The search covers 11 crystals of space group R3 that contain oxygen. The goal is a band gap of 2.0 eV, within 0.1 eV. One by one, candidates get a vdW-DF-cx calculation in VASP. Before these calculations, the structures had been relaxed with PBE.

For each candidate, the table shows its known mean atomic mass.

```
candidate	mean atomic mass (u)
Mg2ZrGeO6	31
Mg2TiGeO6	27
AlGaIn2O6	42
Mg2GeSnO6	34
Sc2AlGaO6	28
Mg2SiGeO6	25
Li2TaNbO6	38
Mg2HfGeO6	40
NaLiTaNbO6	40
MgTi2ZnO6	28
Na2TaNbO6	42
```

Earlier results for crystals of space group R3 that contain oxygen show a pattern. Those with a higher mean atomic mass mostly have a smaller band gap. This guides the choice of the next candidate. The first candidate is Mg2HfGeO6. Its band gap comes out at 3.8 eV. Too high. AlGaIn2O6 has a higher mean atomic mass, namely 42 u, so it comes next. It gives 2.0 eV. This crystal is the one that was sought, and the search stops.